For Ag2SO4 (Fddd), the biaxial strain in the (100) plane is varied until the effective hole mass comes to 1.31 mₑ within 0.01 mₑ. Method: PBEsol, program: CP2K. The crystal structures had been relaxed beforehand with r2SCAN. Calculations can be carried out at -3, -2, -1 and 0 % and at no other settings.

At -3 %, 1.37 mₑ is obtained.

The first run was made at an end of the available range and gave a value that was too high, so only settings on one side remain. -2 % was run next and gave 1.31 mₑ. This meets the target of 1.31 mₑ within the tolerance. No further runs were made.